This entry searches for the share of Br replaced by Cl at which LaBr3 (P6_3/m) has a lattice parameter a of 7.581 Å, within 0.020 Å. All runs use PBEsol in VASP 6.6.1. Runs are available only at 0, 16.7, 66.7, 83.3 and 100 %.

Run 1 at 16.7 % gives 7.792 Å. Too high. A second run at 0 % shows which way to go. It gives 7.921 Å. A linear estimate from the last two runs puts the target at about 44 %. The next run is at 66.7 %, the nearest setting. Result: 7.589 Å. This meets the target of 7.581 Å. No further runs.